Selecting from crystals that contain oxygen by their volumes per atom

Among 10 crystals that contain oxygen, the task is to identify a crystal whose volume per atom equals 12.95 Å³ within 0.40 Å³. Each candidate in turn is calculated with WC in SIESTA 5.4.2.

The mean atomic mass of every candidate is already known and is listed in the following table.

```
candidate	structure	mean atomic mass (u)
Li6PbO5	I4mm	27
TiNb3O8	C222	38
SnO2	rutile	50
Ge3Se2O4	C2	49
Ti3GeO8	Immm	29
YVO4	I4_1/amd	34
NiO	R-3m	37
BaSrO2	P4/mmm	64
AlBiO3	R3c	57
Ti2O3	R-3c	29
```

Among crystals that contain oxygen, earlier results show that those with a higher mean atomic mass mostly also have a larger volume per atom. This trend guided the choice of candidates. Starting with NiO, the calculated volume per atom is 8.83 Å³. The value falls short of the target, and the search therefore moves to a higher mean atomic mass. For SnO2, with a mean atomic mass of 50 u, the result is 12.58 Å³. Since this lies within the tolerance, the crystal in question is the one sought, and the search stops after two runs.